The aim is to find which of 12 films that contain nitrogen has an ionisation energy of 4.703 eV, within 0.100 eV. The ionisation energy is calculated for one candidate at a time, with PBEsol in VASP. Earlier calculations provide the mean nearest-neighbour distance of the candidates. The following table summarises them.

```
candidate      crystal structure    film  mean nearest-neighbour distance (Å)
Ge3N4(0001)               P6_3/m   6.2 Å                                 1.78
AlGaB2N4(010)                 Cm   5.7 Å                                 1.58
YSc3InN5(010)               Imm2   9.2 Å                                 2.22
GaN(001)               rock salt   8.4 Å                                 2.09
Si2CN4(100)                 Aea2  13.8 Å                                 1.49
B2PN(11-20)                  R3m   5.8 Å                                 1.57
Si2N2O(010)               Cmc2_1   5.5 Å                                 1.64
AlBN2(11-20)                P3m1   8.6 Å                                 1.59
CuSi2N3(110)              Cmc2_1  14.2 Å                                 1.74
Sc2InN3(001)                Immm  14.4 Å                                 2.17
MgGeN2(11-20)               P3m1   9.6 Å                                 1.85
YSc2N3(010)                 Immm   9.3 Å                                 2.22
```

Within films that contain nitrogen, earlier results show a trend. Those whose mean nearest-neighbour distance is larger mostly have an ionisation energy that is lower. This trend guides which candidate is taken next.

1. The first candidate is MgGeN2(11-20). Its ionisation energy comes out as 4.837 eV.
2. Since the result lies above the target, a crystal with a larger mean nearest-neighbour distance is taken next: GaN(001), at 2.09 Å, which gives 4.725 eV.

This value is within the tolerance. The search thus ends after two runs with this crystal.